Using PET-MAD-S 1.6 in UPET, the maximum zone-centre phonon frequency without LO shift is calculated for candidates from a set of 9 crystals that contain indium, one after another, until one reaches 323.8 cm⁻¹ within 20.0 cm⁻¹.

For each candidate, the volume per atom has already been calculated. These values are given in the table that follows.

| candidate | structure | volume per atom (Å³) |
|---|---|---|
| InN | rock salt | 12.6 |
| AlIn3N4 | Cmmm | 11.5 |
| ScGaIn4N6 | Cm | 14.6 |
| GaIn3SbP3 | Pmm2 | 26.2 |
| AgInTe2 | P-4m2 | 34.0 |
| AlIn2As2P | Cm | 25.5 |
| GaInSb2 | P3m1 | 32.0 |
| Ga5In3Sb8 | P3m1 | 31.2 |
| Al2In2Bi3P | Pmm2 | 31.7 |

Earlier results for crystals that contain indium show that those with a larger volume per atom mostly have a lower maximum zone-centre phonon frequency without LO shift. This guides the choice of candidates. Starting with GaInSb2, the search obtains a maximum zone-centre phonon frequency without LO shift of 204.8 cm⁻¹. This is too low, so the next candidate should have a smaller volume per atom: AlIn2As2P, with 25.5 Å³. It gives 403.3 cm⁻¹. A straight line through the last two results places the target at a volume per atom of about 28.1 Å³. Of the remaining candidates, GaIn3SbP3 comes nearest, with 26.2 Å³, and it gives 332.5 cm⁻¹. That result is within the tolerance, so this is the crystal that was sought.